Here I looked for the biaxial strain in the (001) plane that gives ZrNbO4 (P-4m2) a mean nearest-neighbour distance of 2.0444 Å, allowing a deviation of 0.0020 Å. All runs used PBEsol in Quantum ESPRESSO. One thing to be aware of is that the setting cannot be varied freely. Runs are possible at -2.4, -1.2, 0, +1.2 and +2.4 % and at no other values.

The first run, at 0 %, gives 2.0568 Å. The current result is too high, and stretching a crystal usually moves its atoms apart. Putting those two together, the next setting to try was -1.2 %. It gave 2.0449 Å. This is close enough to the target of 2.0444 Å, and the search ends after two runs.